The task: find, among 8 crystals that contain aluminium, a crystal whose maximum zone-centre phonon frequency without LO shift is 753.60 cm⁻¹, within 20.00 cm⁻¹. Each candidate gets its own SevenNet-0 calculation in SevenNet.

Previous calculations supply the volume per atom for all candidates, which the table shows.

| candidate | volume per atom (Å³) |
|---|---|
| YScAlN3 (Imm2) | 11.78 |
| ZrHfAl4C5 (R3m) | 12.05 |
| Al2CoIr (P4/mmm) | 12.66 |
| LaScAl2O6 (I-42m) | 10.39 |
| AlGa3InSb5 (Imm2) | 31.37 |
| NbAlO4 (Pbcn) | 10.39 |
| AlSb (Pmmn) | 23.78 |
| AlAuAsCl (R3m) | 24.79 |

Earlier results on crystals that contain aluminium point to a trend: where the volume per atom is larger, the maximum zone-centre phonon frequency without LO shift is mostly lower. This trend guides the choice.

For YScAlN3, our first candidate, the maximum zone-centre phonon frequency without LO shift is 600.70 cm⁻¹. The result falls short, so we pick LaScAl2O6, whose volume per atom is smaller at 10.39 Å³. We obtain 747.35 cm⁻¹. With this crystal the search is complete after two runs, since it is the one we are looking for.